**Which number of layers gives the wanted minimum direct gap for AlN (P-6m2)**

The task is to find the number of layers at which the minimum direct gap of AlN (P-6m2) reaches 4.452 eV, within 0.030 eV. Calculations with HSE06@PBE in GPAW answer it. The geometries were not relaxed in these runs. They had been relaxed with rVV10 before. Only 1, 2, 3 and 4 layers can be used. Other settings are not available for runs.

The search starts at 1 layer. The result is 4.876 eV. The first run used the setting at one end of the range. Its value was too high. Only settings on one side remain. The next run uses 2 layers. It gives 4.464 eV. The result meets the target of 4.452 eV within the tolerance. The search stops after two runs.